Given 9 crystals of the CsCl type that contain silver, we look for one whose elastic constant C12 equals 98.13 GPa within 4.00 GPa, calculating candidates one by one with PBEsol in VASP.

Values of mean nearest-neighbour distance for the candidates, known from earlier calculations, are given in the table.

| candidate | mean nearest-neighbour distance (Å) |
|---|---|
| CdAg | 2.8665 |
| AgHg | 2.9036 |
| CuAg | 2.6319 |
| AgBr | 3.0236 |
| InAg | 2.9678 |
| NaAg | 3.0241 |
| CoAg | 2.6048 |
| GdAg | 3.1273 |
| ZnAg | 2.7006 |

Among crystals of the CsCl type that contain silver, a larger mean nearest-neighbour distance mostly goes with a lower elastic constant C12, according to earlier results. The search uses this rule.

The first run concerns AgBr and gives 37.22 GPa. The result is below target, so a smaller mean nearest-neighbour distance is called for. ZnAg has 2.7006 Å and comes out at 111.84 GPa. This result is too high. A crystal with a larger mean nearest-neighbour distance is tried next. That is CdAg, with a mean nearest-neighbour distance of 2.8665 Å. It gives 95.89 GPa. The search therefore ends with this crystal.